## A set change in volume per atom sought among fluorine-doped crystals

Task: find which of 10 fluorine-doped crystals had a change in volume per atom of 2.458 %, within 0.100 %. The change in volume per atom was calculated with PBE in CP2K, one candidate at a time. Values of distance to the site's neighbours from earlier calculations, one per candidate:

```json
[
  {"candidate": "Sr3PbO", "crystal structure": "Pm-3m", "defect": "F-doped, cell of 35 atoms", "mean distance to neighbours (Å)": 2.750},
  {"candidate": "CsAlO2", "crystal structure": "Fd-3m", "defect": "F-doped, cell of 32 atoms", "mean distance to neighbours (Å)": 1.965},
  {"candidate": "Ag4SO", "crystal structure": "P-43m", "defect": "F-doped, cell of 24 atoms", "mean distance to neighbours (Å)": 2.286},
  {"candidate": "IrO2", "crystal structure": "P4_2/mnm", "defect": "F-doped, cell of 24 atoms", "mean distance to neighbours (Å)": 2.095},
  {"candidate": "SnSiO4", "crystal structure": "Cmmm", "defect": "F-doped, cell of 24 atoms", "mean distance to neighbours (Å)": 1.767},
  {"candidate": "W3MoO12", "crystal structure": "Amm2", "defect": "F-doped, cell of 32 atoms", "mean distance to neighbours (Å)": 2.017},
  {"candidate": "Mg3CdO4", "crystal structure": "P4/mmm", "defect": "F-doped, −1% biaxial strain in the (001) plane, cell of 32 atoms", "mean distance to neighbours (Å)": 2.331},
  {"candidate": "SiGeO4", "crystal structure": "C2", "defect": "F-doped, cell of 36 atoms", "mean distance to neighbours (Å)": 1.806},
  {"candidate": "La2O3", "crystal structure": "P-3m1", "defect": "F-doped, cell of 30 atoms", "mean distance to neighbours (Å)": 2.526},
  {"candidate": "LuY2ScO6", "crystal structure": "P3m1", "defect": "F-doped, cell of 30 atoms", "mean distance to neighbours (Å)": 2.345}
]
```

Earlier results for fluorine-doped crystals showed that those with a larger distance to the site's neighbours mostly had a smaller change in volume per atom. This guided the choice of candidates.

The search began with F-doped SnSiO4. Result: 3.473 %. The last result was above the target. Next was F-doped CsAlO2, chosen for its larger distance to the site's neighbours of 1.965 Å, and it gave 2.488 %. The value fell within the tolerance, so the search ended with this crystal.